This entry searches 8 films that contain tellurium for an electron affinity of 3.737 eV within 0.050 eV, calculating one candidate at a time by PBE in SIESTA. The structures used here had been relaxed beforehand with LDA, not with the method of the calculations themselves. I list the band gap of each candidate as found in earlier calculations.

```
candidate          crystal structure   film  band gap (eV)
ZnTe(110)                zinc blende  8.5 Å           2.39
MgCdTe2(11-20)                  P3m1  9.1 Å           2.40
Ga2GeTe(11-20)                   R3m  4.2 Å           1.23
Sb4Te5Se(110)                   C2/m  7.1 Å           0.53
Ge2SnTe2Se(11-20)               P3m1  4.1 Å           0.71
Pt2TeSeS2(010)                    Cm  3.8 Å           0.47
Zn2CdHg2Te5(010)                  Cm  4.4 Å           2.24
ZnHgTeSe(11-20)                  R3m  4.2 Å           2.28
```

Earlier results for films that contain tellurium show that those with a larger band gap mostly have a smaller electron affinity, and I use this to guide the choice.

The first candidate is Sb4Te5Se(110), and its electron affinity comes out as 4.096 eV. The value exceeds the target. Next comes Ga2GeTe(11-20), with a larger band gap of 1.23 eV, and it gives 3.674 eV. That is too low, so I turn to a crystal with a smaller band gap: Ge2SnTe2Se(11-20), whose band gap is 0.71 eV. It gives 3.737 eV. The search is complete after three runs, since this is the crystal sought.